We wish to identify which of 12 crystals with the rock-salt structure comes within 0.2 eV of a band gap of 3.2 eV. Each candidate is calculated separately in PySCF 2.15.1 with PBEsol0. It should be mentioned that the crystal structures were taken from an earlier relaxation with PBEsol. The following table lists the known mean atomic mass of each crystal.

```
candidate  mean atomic mass (u)
AlN                        20.5
AgCl                       71.7
LiH                         4.0
LiCl                       21.2
SrSe                       83.3
CaTe                       83.8
LiF                        13.0
BaTe                      132.5
LiBr                       43.4
SrTe                      107.6
LiI                        66.9
PbSe                      143.1
```

Within crystals with the rock-salt structure, earlier results show that the band gap is mostly smaller when the mean atomic mass is higher. This observation guides the choice that follows. We begin with LiH. Its band gap comes out as 3.9 eV. This is too high, so we next choose a crystal with a higher mean atomic mass: LiF, whose mean atomic mass is 13.0 u. It gives 12.1 eV. The result for LiF has moved away from the target, contrary to the rule of thumb. This shows that the mean atomic mass is not the only factor that matters. Since the value is too high, the next candidate should have a higher mean atomic mass. We take PbSe (143.1 u) and find 1.0 eV. From a straight line through the last two results we estimate a mean atomic mass of about 117.3 u. The best match among the remaining crystals is SrTe (107.6 u), for which we find 3.1 eV. This crystal therefore meets the target of 3.2 eV, and the search is complete. It took four runs.